Determination of the biaxial strain in the (001) plane that yields a prescribed density in CoNiSi2 (Pmn2_1)

The aim is a density of 6.279 g/cm³ for CoNiSi2 (Pmn2_1), with a tolerance of 0.010 g/cm³. The required biaxial strain in the (001) plane is located by a series of LDA calculations in SIESTA. The settings considered here are restricted to -1, 0, +1 and +2 %.

The search is begun at 0 %, where 6.348 g/cm³ is found.

It is known that stretching a crystal usually lowers its density. With the current value too high, the calculation was therefore repeated at +1 %, which yielded 6.279 g/cm³. This lies within the tolerance, and the search was concluded after two runs.